To find the pressure that brings the density of Si5Ge3 (Cmm2) to 3.52 g/cm³ (tolerance 0.01 g/cm³), we ran a series of PBE calculations in GPAW. Only the settings 0, 2, 4 and 6 GPa are accessible in the present set of runs.

We started at 6 GPa, which gives 3.67 g/cm³. At this stage the result was too high. It is known that pressure raises the density, so 4 GPa was chosen next, giving 3.59 g/cm³.

At 2 GPa, the setting closest to the linear estimate of 2.3 GPa, the result is 3.52 g/cm³. This lies within the tolerance, and the search for 3.52 g/cm³ ended after three runs.